This section looks for the biaxial strain in the (001) plane at which the mean nearest-neighbour distance of Mn3Al (I4/mmm) is 2.520 Å, within 0.001 Å. All runs use PBEsol in VASP 6.6.1. The accessible settings are limited to -2, -1, 0, +1 and +2 %, and no intermediate values can be run.

A first run at -2 % yields 2.535 Å. With the first run at the end of the available range and its result too high, all remaining candidates lie on one side. -1 % is tried next and gives 2.531 Å. Using a straight line through the last two runs, the estimate is about +1.8 %. The nearest setting, +2 %, yields 2.514 Å. Drawing a straight line through the last two results points to about +0.9 %. At +1 %, the nearest setting available, the result is 2.520 Å. The search is complete, since this value is within the tolerance.

Below, each run described above appears in the sequence in which it was performed.

| strain (%) | mean nearest-neighbour distance (Å) |
|---|---|
| -2 | 2.535 |
| -1 | 2.531 |
| 2 | 2.514 |
| 1 | 2.520 |